The task is to find the share of N replaced by P at which GaN (rock salt) has a volume per atom of 15.55 Å³, to within 0.30 Å³. The calculations use PBE in VASP. Only the following settings are available for runs: 0, 12.5, 62.5, 87.5 and 100 %.

A first calculation at 87.5 % yields 16.27 Å³. Too high, but a single point says nothing about the slope. We therefore run at 12.5 %, which gives 10.75 Å³. The target lies between the results at 12.5 % and 87.5 %, so we try 62.5 %, which lies between them. It gives 14.61 Å³. Between 62.5 % and 87.5 %, which are adjacent settings, the result crosses the target of 15.55 Å³. Neither of them is within the tolerance, however. Of the two, 87.5 % comes closest with 16.27 Å³. Drawing a straight line between the two results, we would expect the target at about 77 %.